Aim of this series: the share of S replaced by Se giving As2S3 (single layer) a mean nearest-neighbour distance of 2.3363 Å within 0.0060 Å, found from runs with PBE in GPAW. We could run the calculations at 0, 33.3, 50, 83.3 and 100 %, and at no other settings.

Started at 100 %. Result: 2.4223 Å.

The first run had used a setting at one end of the range, and its result was too high. Only settings on one side were left, so 50 % came next. It gave 2.3329 Å. The search ended here, since the result was inside the tolerance. Total: two runs.